Using PBEsol in Quantum ESPRESSO, we vary the pressure for GaCuO2 (Cmc2_1) until its density comes to 6.359 g/cm³, within 0.020 g/cm³. We can run the calculations at 0, 2.5, 5, 7.5 and 10 GPa, and at no other settings.

The first run, at 0 GPa, gives 6.047 g/cm³. The current result is too low. We know that pressure raises the density, so we move to 2.5 GPa, and the value there is 6.161 g/cm³. A straight line through the last two runs reaches the target at about 6.8 GPa. The nearest available setting is 7.5 GPa, which gives 6.364 g/cm³. This is within the tolerance, so the search ends here.